I looked for a crystal among 13 crystals that contain silicon with a minimum direct gap of 4.852 eV within 0.200 eV, calculating one candidate at a time with MS2 in VASP 6.6.1. The structures used here were relaxed beforehand with PBEsol.

The mean atomic mass of each candidate is already known and is listed below.

| candidate | structure | mean atomic mass (u) |
|---|---|---|
| Ge2SiN4 | P2_1/m | 32.77 |
| SiGe | wurtzite | 50.36 |
| SiS2 | I-42d | 30.74 |
| Si2CO6 | C2 | 18.24 |
| TiSi3O8 | C2 | 21.68 |
| HfSi7C8 | P3m1 | 29.45 |
| Si2Ge | C2/m | 42.93 |
| Sr2Ca2SiGe | Pmn2_1 | 59.35 |
| SiC | zinc blende | 20.05 |
| Si3Ge2Sn | Imm2 | 58.04 |
| SiO2 | P3_221 | 20.03 |
| SnSiO4 | Cmmm | 35.13 |
| TiSiC2 | P3m1 | 24.99 |

In earlier results for crystals that contain silicon, the minimum direct gap was mostly smaller where the mean atomic mass was higher. I took this as the guide for the search.

1. The first candidate is Si3Ge2Sn, with a minimum direct gap of 0.640 eV.
2. The value is too low, so a lower mean atomic mass is needed. SiS2, at 30.74 u, gives 3.576 eV.
3. A straight line through the last two results puts the target at a mean atomic mass of about 18.88 u. Of those left, Si2CO6 comes nearest (18.24 u), and it gives 6.918 eV.
4. A linear estimate through the last two results puts the mean atomic mass at about 25.97 u. The nearest remaining crystal, TiSiC2 at 24.99 u, gives 1.289 eV.
5. The last two results give a linear estimate of about 20.72 u for the mean atomic mass. Among the remaining candidates, SiC is nearest at 20.05 u. It gives 4.863 eV.

This is the crystal in question. The search is finished after five runs.